### Which share of Ge replaced by Ti gives GeO2 (P3_221) the density I want

This page records a search for the share of Ge replaced by Ti that brings the density of GeO2 (P3_221) to 3.33 g/cm³ (tolerance 0.09 g/cm³), using PBE in Quantum ESPRESSO 7.5. The only settings available for runs are 0, 33.3, 66.7 and 100 %.

The first run, at 66.7 %, gives 2.70 g/cm³. Since the result is too low and I could not yet tell which way to move, I tried 0 %: 4.05 g/cm³. By a straight line through the two latest results the target lies at about 36 %. At 33.3 %, the closest available, I get 3.33 g/cm³. This lies within the tolerance, which ends the search after three runs.